# Finding the pressure that gives W2SeS3 (P3m1) a desired band gap

This section seeks the pressure at which W2SeS3 (P3m1) attains a band gap of 0.763 eV, to within 0.010 eV, using LDA as implemented in GPAW. Calculations are available only at 0, 1.5, 3 and 4.5 GPa, so the answer can be given only in terms of these settings.

The first run, at 3 GPa, gives 0.561 eV. The result falls short of the target, and because one run gives no indication of direction, a second run at 4.5 GPa is needed. It returns 0.488 eV. A straight line through the last two runs reaches the target at about -1.2 GPa. The nearest available setting is 0 GPa, which gives 0.760 eV. The result is thus within the tolerance, which concludes the search after three runs.